At which biaxial strain in the (001) plane does the density of La3InN (Pm-3m) reach 6.53 g/cm³ within 0.02 g/cm³? Determined by calculations with r2SCAN in VASP 6.6.1. Runs are possible only at 0, +1.5, +3 and +4.5 %.

The first run, at 0 %, gives 6.68 g/cm³.

+1.5 % comes next, because the value is too high and stretching a crystal usually lowers its density. It yields 6.54 g/cm³. With 6.54 g/cm³ at +1.5 %, the target of 6.53 g/cm³ is met after two runs.